The task is to find, among 11 crystals of space group R3m, a crystal whose longitudinal speed of sound is 5.1 km/s within 0.1 km/s. Each candidate is calculated in turn with GFN1-xTB, using tblite. Earlier calculations give the mean nearest-neighbour distance of each candidate:

| candidate | mean nearest-neighbour distance (Å) |
|---|---|
| AlB4As4N | 1.939 |
| Ga7As3P4 | 2.450 |
| In7As3P4 | 2.588 |
| AlB4N5 | 1.584 |
| Si2Ge5Sn3 | 2.518 |
| Al7As3P4 | 2.387 |
| Al2In3P4N | 2.386 |
| Al3Ga2As3P2 | 2.412 |
| Ga4InAs5 | 2.484 |
| Si6GeSn | 2.442 |
| Si3Sn7 | 2.628 |

Among crystals of space group R3m, a larger mean nearest-neighbour distance mostly goes with a lower longitudinal speed of sound, as earlier results show. The search uses this to pick candidates.

1. For the first candidate, Ga4InAs5, the result is 4.2 km/s.
2. Too low, so we move to a smaller mean nearest-neighbour distance. For Al7As3P4, with 2.387 Å, the result is 6.2 km/s.
3. A straight line through the last two results puts the target at a mean nearest-neighbour distance of about 2.440 Å. Of the remaining candidates, Si6GeSn comes nearest, at 2.442 Å, and gives 6.4 km/s.
4. The result for Si6GeSn moved away from the target, against the rule of thumb. So the mean nearest-neighbour distance is not all that counts, and the search goes on. Being above the target, the result points to a crystal with a larger mean nearest-neighbour distance. For Ga7As3P4, with 2.450 Å, the calculation gives 5.1 km/s.

Its value matches the target of 5.1 km/s within the tolerance, so this is the crystal we were looking for.